The strain along [110] under uniaxial stress required for a given mean nearest-neighbour distance of WMoN (I4_1md)

The question considered here is at which strain along [110] under uniaxial stress the mean nearest-neighbour distance of WMoN (I4_1md) reaches 2.0878 Å, to within 0.0008 Å. It is answered by calculations with PBEsol in VASP 6.6.1. The available settings are restricted to -2, -1, 0, +1 and +2 %, and no intermediate values can be computed.

The initial run is made at -1 %. It gives 2.0917 Å. The value exceeds the target. One run alone does not indicate the direction of change, so a further run follows at +1 %, giving 2.0837 Å. Drawing a straight line through the two most recent results, one expects the target at roughly 0.0 %. At 0 %, the nearest setting to this, the value is 2.0878 Å. This value lies within the tolerance, so no further runs are needed.